Question for this entry: at which biaxial strain in the (0001) plane does the band gap of Sn2SeS3 (P3m1) come to 0.866 eV (within 0.008 eV)? I answer it with r2SCAN+D3(BJ) runs in GPAW 26.7.0. The structures are not relaxed at this level. I took them from a PBE+D3(BJ) relaxation done beforehand. The settings open to me are -1, -0.5, 0, +0.5 and +1 %, and nothing else.

Run 1 at 0 %: 0.907 eV. The value is above the target. To find out which way to move, I ran +1 %, which gives 0.987 eV. A straight line through the last two runs reaches the target at about −0.51 %. The nearest setting available is −0.5 %, which gives 0.864 eV. This is within tolerance, so the search ends after three runs.

All runs from this entry, in the order I carried them out, are in the table below.

```
strain (%),band gap (eV)
0,0.907
1,0.987
-0.5,0.864
```